**Determination of the biaxial strain in the (001) plane that sets the phonon-limited resistivity at 300 K of MoSi2 (I4/mmm)**

The task is to find the biaxial strain in the (001) plane at which the phonon-limited resistivity at 300 K of MoSi2 (I4/mmm) reaches 15.3 μΩ cm, within 0.2 μΩ cm. This is determined by calculations with PBEsol in the unnamed code. Only the settings -2.4, -1.2, 0, +1.2 and +2.4 % can be run.

A first calculation at +2.4 % yields 16.5 μΩ cm.

Because the first run was made at an end setting and gave a value above the target, the search can continue on one side only. The next run uses +1.2 % and gives 15.3 μΩ cm. The result is within the tolerance, so no further runs are needed. Total: two runs.